The question for AlGaIn2S6 (P-6m2) is which pressure gives a band gap of 0.397 eV within 0.010 eV. Runs with PBE in GPAW settle it. Only the settings 0, 1, 2 and 3 GPa can be computed, and the search is restricted to them.

The search begins at 0 GPa, which gives 0.173 eV.
Run one was made at the edge of the available settings. Its value was too low, which leaves settings on one side only. Setting 1 GPa comes next and gives 0.251 eV.
Drawing a straight line through the last two points gives about 2.9 GPa. The nearest setting we can use, 3 GPa, yields 0.395 eV.
The result is close enough to 0.397 eV, and no further runs are needed.